A scan over the biaxial strain in the (001) plane to reach a wanted maximum zone-centre phonon frequency without LO shift for Li2Mg (cubic Laves)

Using the unnamed code with r2SCAN, we search for the biaxial strain in the (001) plane at which Li2Mg (cubic Laves) has a maximum zone-centre phonon frequency without LO shift of 495 cm⁻¹, to within 1 cm⁻¹. Runs can be done at -1, 0, +1 and +2 %, but not at any setting in between or beyond.

Our starting point is 0 %, which gives 501 cm⁻¹.

The value is above the target, but one run alone cannot tell us which way to move. A second run at +2 % gives 491 cm⁻¹.

A straight line through the last two runs reaches the target at about +1.2 %. The nearest available setting is +1 %, which gives 495 cm⁻¹.

This result is close enough, so no further runs are needed.

The following table gathers the runs above, listed in the sequence in which they were performed.

```
strain (%)  max. phonon at Γ, no LO shift (cm⁻¹)
0                                            501
2                                            491
1                                            495
```